Among 11 crystals that contain platinum, the task is to find one with a longitudinal speed of sound of 4.38 km/s, within 0.09 km/s. Candidates were run with PBEsol in the unnamed code, one by one.

The mean atomic mass of every candidate is already known and is listed below.

```
candidate	mean atomic mass (u)
AlPt7 (Fm-3m)	174.1
PdPt3 (Cu3Au type)	172.9
VPdPt (Pmmn)	117.5
Fe2NiPt5 (I4/mmm)	143.2
PtRhMo2 (Pmm2)	122.5
Pt5Rh3 (I4/mmm)	160.5
PtAs2 (Pa-3)	115.0
Pt2SiGe (P4mm)	122.7
Pt7Sb (Fm-3m)	185.9
LaPtBi (half-Heusler)	181.0
PtRu5 (P-6m2)	116.7
```

The choice is guided by earlier results for crystals that contain platinum. In these, crystals with a higher mean atomic mass mostly have a lower longitudinal speed of sound.

The first candidate is PtAs2, whose longitudinal speed of sound comes out at 5.09 km/s. Since the value is too high, the next candidate should have a higher mean atomic mass. That is Fe2NiPt5, at 143.2 u, and it yields 4.74 km/s. A straight-line estimate through the last two results lands at a mean atomic mass of about 172.2 u. Since PdPt3, at 172.9 u, is closest among the rest, it was run next and gave 4.34 km/s. So this is the crystal we were after, and no further candidates need checking.